The target is a Young's modulus of 279.08 GPa, with a tolerance of 10.00 GPa, and the candidates are 10 crystals that contain zirconium. Their Young's modulus is calculated one by one with PET-OMAD-S in UPET.

For each candidate, the formation energy is already known from earlier calculations. These values are listed below.

| candidate | formation energy (eV/atom) |
|---|---|
| Zr2Pd12Si3Ge (P-6) | −0.70 |
| ZrWC (Ima2) | 0.00 |
| Zr3Hf3Al6C10 (P3m1) | −0.61 |
| ZrMo2 (cubic Laves) | −0.12 |
| Zr2VWN4 (Cm) | −1.15 |
| Zr2HfTi3N6 (C2/m) | −1.91 |
| ZrHfTiN3 (P-6m2) | −1.87 |
| ZrPtSn2Se8 (C2/m) | −0.56 |
| ZrPt3 (Cu3Au type) | −1.05 |
| Zr8C7N (Fm-3m) | −1.10 |

For crystals that contain zirconium, it is known from earlier results that the formation energy and the Young's modulus mostly move in opposite directions: those with a higher formation energy tend to have a lower Young's modulus. This served as a guide in choosing.

Starting with Zr8C7N, the calculated Young's modulus is 361.58 GPa.

With the result too high, Zr2Pd12Si3Ge is chosen next for its higher formation energy of −0.70 eV/atom. It gives 110.70 GPa.

A straight line through the last two results puts the target at a formation energy of about −0.97 eV/atom. Of the remaining candidates, ZrPt3 comes nearest, with −1.05 eV/atom, and it gives 273.68 GPa.

With this result the search is complete: this crystal is the one that was looked for, and it took three runs to find it.